### Adjustment of share of O replaced by S toward a set volume per atom for CdO (zinc blende)

At which share of O replaced by S does the volume per atom of CdO (zinc blende) come to 16.86 Å³, within 0.40 Å³? This was answered with PBE+D3(BJ) calculations in SIESTA. Runs were possible only at 0, 25, 50, 75 and 100 %.

The search started at 50 %, which gave 20.51 Å³. Since the result was too high and the direction was not yet known, a run at 100 % was added. It returned 25.30 Å³. The direction was wrong, so the search turned to 0 %, which gave 16.74 Å³. This was within the tolerance, and the search for 16.86 Å³ ended after three runs. An interpolation between the runs placed an exact value of 16.86 Å³ at about 1.6 %.